# Selecting from sheets that contain zirconium by band gap

Using LDA in SIESTA, the band gap is calculated for candidates from 9 sheets that contain zirconium in turn until one lies within 0.03 eV of 1.38 eV.

The following values of the mean nearest-neighbour distance come from earlier calculations on the candidates.

| candidate | form | mean nearest-neighbour distance (Å) |
|---|---|---|
| ZrTeSe | 2 layers | 2.73 |
| ZrWTe4 | single layer | 2.77 |
| Zr3TeSeS4 | single layer | 2.58 |
| Zr3Se5S | single layer | 2.62 |
| ZrS2 | 2 layers | 2.54 |
| ZrTiP2Cl2 | single layer | 2.45 |
| Zr2HfSe6 | 2 layers | 2.65 |
| ZrSnTe2Se2 | single layer | 2.77 |
| ZrSe2 | 4 layers | 2.67 |

The candidates are sheets that contain zirconium. For such sheets that contain zirconium, earlier results link a larger mean nearest-neighbour distance with a smaller band gap in most cases. The choice relies on this link. ZrWTe4 is calculated first and gives 0.00 eV. To bring the value up, ZrTiP2Cl2 is calculated next, with a smaller mean nearest-neighbour distance of 2.45 Å. It yields 1.40 eV. With this result the target of 1.38 eV is met, and the search stops after two runs.